**Looking through crystals of space group Pmm2 for a given volume per atom**

This entry records a search among 10 crystals of space group Pmm2 for a volume per atom of 11.652 Å³, within 0.800 Å³. I run PBEsol in VASP 6.6.1 for one candidate at a time.

Each candidate is listed with its mean atomic mass, known beforehand.

<table>
<tr><th>candidate</th><th>mean atomic mass (u)</th></tr>
<tr><td>GaCuTeS</td><td>73.2</td></tr>
<tr><td>TaVNi6</td><td>73.0</td></tr>
<tr><td>Cr2RuMoN4</td><td>44.6</td></tr>
<tr><td>Sr2Cu2SiGe</td><td>67.2</td></tr>
<tr><td>WTeO6</td><td>50.9</td></tr>
<tr><td>GaIn3Bi4</td><td>156.3</td></tr>
<tr><td>GeSn2Pb5</td><td>168.3</td></tr>
<tr><td>TiVGe2</td><td>61.0</td></tr>
<tr><td>AlGa3In2Sb6</td><td>99.7</td></tr>
<tr><td>Ni8SiGe3</td><td>59.6</td></tr>
</table>

I rely on a trend seen in earlier results for crystals of space group Pmm2: those with a higher mean atomic mass mostly have a larger volume per atom.

I start with Cr2RuMoN4, which gives 8.911 Å³.

That is too low, so I take a crystal with a higher mean atomic mass: Ni8SiGe3, with 59.6 u. It gives 11.233 Å³.

Ni8SiGe3 meets the target with 11.233 Å³, after two runs.